For Ge (diamond), the question is which biaxial strain in the (001) plane gives a volume per atom of 23.20 Å³, within 0.02 Å³. Calculations with r2SCAN, run in VASP, are used to answer it. Calculations are available only at the following settings: 0, +0.5, +1 and +1.5 %.

The first run, at 0 %, gives 22.86 Å³. Because stretching a crystal usually gives it more volume, a result that is too low tells us which side to search on. The next run uses +0.5 % and gives 23.01 Å³. From the last two runs, a linear estimate places the target at roughly +1.13 %. The next run is at +1 %, the closest available setting, and yields 23.16 Å³. The direction was right but the step too short. A run further on, at +1.5 %, gives 23.26 Å³. Between +1 % and +1.5 %, two adjacent settings, the computed value passes 23.20 Å³, but neither result is within the tolerance. +1 % is the closer one, with 23.16 Å³. Interpolating linearly, the target would be reached at about +1.20 %.